For AlN (zinc blende), we look for the thickness of a film with (110) faces that brings the surface energy to 2.355 J/m², allowing a tolerance of 0.003 J/m². Each run is a calculation with PET-OMAD-S in UPET. We should keep in mind that runs can only be made at the following settings: 4.6, 9.3, 13.9 and 18.6 Å.

At 18.6 Å, the starting point, the result is 2.338 J/m². The first run used a setting at one end of the available range, and its value came out too low. Only settings on one side remain, so the next run uses 9.3 Å. It gives 2.353 J/m². That meets the tolerance, and we can stop after two runs.